How we set the density of MnFeNi6 (P4/mmm) by changing the biaxial strain in the (001) plane

What we set out to find was the biaxial strain in the (001) plane that brought the density of MnFeNi6 (P4/mmm) to 8.91 g/cm³ within 0.03 g/cm³, using PET-OMat-S calculations in UPET 0.3.1. Only the settings -3.6, -2.4, -1.2 and 0 % are admissible for the calculations.

To begin with we ran at 0 %, and the result was 8.62 g/cm³.

Since stretching a crystal usually lowers its density, and our value was too low, we went to -1.2 % next. It came out at 8.72 g/cm³.

The linear estimate from the last two runs put the target at about -3.5 %, so we went to -3.6 %, the nearest available setting. That gave 8.96 g/cm³.

With the target caught between the runs at -3.6 % and -1.2 %, the next step was -2.4 %, between them. The result was 8.83 g/cm³.

The target, 8.91 g/cm³, fell between the results for -3.6 % and -2.4 %, two settings right next to each other. Neither result was close enough, so the search stopped there. The best we had was -3.6 %, at 8.96 g/cm³. Interpolating linearly, we estimated that the target lay at about -3.1 %.